# Tuning the band gap of HfSnO4 (Cmmm) by pressure

At which pressure does the band gap of HfSnO4 (Cmmm) reach 2.55 eV, within 0.01 eV? WC calculations in GPAW 26.7.0 are used to find out. No settings other than 0, 2.5, 5 and 7.5 GPa can be run.

The first run, at 0 GPa, gives 2.31 eV. Since the first run, at the extreme setting, came out too low, the search can only move in one direction. 5 GPa comes next and gives 2.48 eV.

A straight line through the two latest results crosses the target at roughly 7.1 GPa. With 7.5 GPa as the nearest available setting, the run gives 2.56 eV. The tolerance is met, and the search concludes.